A crystal with a minimum direct gap of 0.99 eV (tolerance 0.04 eV) is sought among 8 crystals that contain phosphorus. Each candidate is calculated in turn, using WC in FLEUR. Relaxation of the structures had been done with r2SCAN in advance.

The mean atomic mass, already known, is listed for each candidate:

```
candidate,structure,mean atomic mass (u)
BP,wurtzite,20.9
K3P,Fm-3m,37.1
KSnP,P6_3mc,62.9
AlGa2P3,P3m1,43.2
MgGeP2,I-42d,39.7
AlIn4P5,I-4m2,64.1
Al4GaAsP4,R3m,37.6
Zn2Ge2AsP3,C2,55.5
```

Among crystals that contain phosphorus, earlier results indicate that a higher mean atomic mass mostly goes with a smaller minimum direct gap. The choice of candidates was guided by this.

1. The search begins with Al4GaAsP4, which gives 1.74 eV.
2. To bring the value down, Zn2Ge2AsP3 is calculated (mean atomic mass 55.5 u, higher): 1.00 eV.

This matches the target within the tolerance, and the search ends with this crystal.